The aim here is to find the biaxial strain in the (001) plane at which In5As3N2 (C2) attains a mean nearest-neighbour distance of 2.315 Å, to within 0.001 Å. The mean nearest-neighbour distance is computed with PET-MAD-S 1.6 in UPET 0.3.1. No settings other than -1.5, -1, -0.5 and 0 % were considered in the runs.

The first run, at 0 %, gives 2.322 Å.

The current value is too high, and the physics offers a clear guide here: stretching a crystal usually moves its atoms apart. Following this, the search turns to -0.5 %, where the value is 2.319 Å.

A straight line through the last two runs reaches the target at about -1.17 %. The nearest available setting is -1 %, which gives 2.315 Å.

This meets the target of 2.315 Å within the tolerance, which concludes the search after three runs.